The question was at which pressure the density of H4CN2O (Pnma) came to 1.920 g/cm³, within 0.020 g/cm³. This was answered by r2SCAN+D3(BJ) calculations in the unnamed plane-wave code. The runs were limited to 0, 2, 4 and 6 GPa. No other settings were possible.

Started at 2 GPa. Result: 1.732 g/cm³.
Since the value was too low and pressure raises the density, the setting was moved to 6 GPa. That run gave 1.916 g/cm³.
The search ended here, since the result was inside the tolerance. Total: two runs.